## Strain along [010] under uniaxial stress and the uniaxial stress of Sr2CuO3 (Immm): locating a target value

We want the uniaxial stress of Sr2CuO3 (Immm) to be 1.25 GPa, within 0.30 GPa. The question is which strain along [010] under uniaxial stress gives this. Calculations with PBEsol in SIESTA 5.4.2 answer it. Only the following settings can be computed: -1.5, -0.75, +0.75 and +1.5 %.

We start at +1.5 %. The result is 2.67 GPa. The value so far is too high. We know that more stretching needs more tensile stress. So the next setting is -0.75 %, on the side this points to. It gives -1.43 GPa. A straight line through the last two runs reaches the target at about +0.72 %. The nearest setting available is +0.75 %. It gives 1.36 GPa. That is within the tolerance, and no further run is needed.